Adjustment of biaxial strain in the (001) plane to reach a specified density for Ge4Se5S3 (C2)

This search addresses the biaxial strain in the (001) plane at which Ge4Se5S3 (C2) attains a density of 3.80 g/cm³ (tolerance 0.01 g/cm³), using GPAW at the PBE level. The search was confined to the discrete settings -2, -1, 0, +1 and +2 %.

A value of 3.87 g/cm³ results from the initial calculation at 0 %. The value obtained so far was too high. Since stretching a crystal usually lowers its density, the search was moved to +2 %, where 3.74 g/cm³ was obtained. The target is estimated at roughly +1.1 % by a straight line through the last two points. The calculation is performed at the nearest available setting, +1 %, giving 3.81 g/cm³. The result falls within the tolerance, and the search was terminated at this point.